The question addressed here is the thickness of a film with (110) faces needed for the band gap of Si2N2O (Cmc2_1) to reach 3.375 eV within 0.020 eV. It is answered by RPBE calculations run in SIESTA 5.4.2. The crystal structures used in these calculations had previously been relaxed with PBE. Calculations are available only at 4.7, 9.4, 14.2 and 18.9 Å.

The initial run is made at 9.4 Å and gives 3.607 eV.

The result lies above the target. To find out which way to move, a second run is made at 4.7 Å, giving 3.388 eV.

This meets the target 3.375 eV within the tolerance, and no further run is needed.